Tuning the mean nearest-neighbour distance of Ba2CuTe3 (P-6) through the pressure

Using SIESTA with PBE, we search for the pressure at which the mean nearest-neighbour distance of Ba2CuTe3 (P-6) comes to 2.704 Å within 0.006 Å. We can run calculations at 0, 2, 6 and 8 GPa, and at no other settings.

We start at 0 GPa, which gives 2.817 Å.

It is well established that pressure usually brings the atoms closer together. With the current value too high, the sensible next choice is 2 GPa, and it yields 2.762 Å.

A linear estimate through the two most recent results points to about 4.1 GPa. At 6 GPa, the nearest setting available, we get 2.730 Å.

A straight line through the last two runs reaches the target at about 9.2 GPa. The nearest available setting is 8 GPa, which gives 2.706 Å.

This is close enough to the target of 2.704 Å, within the tolerance, and the search ends after four runs.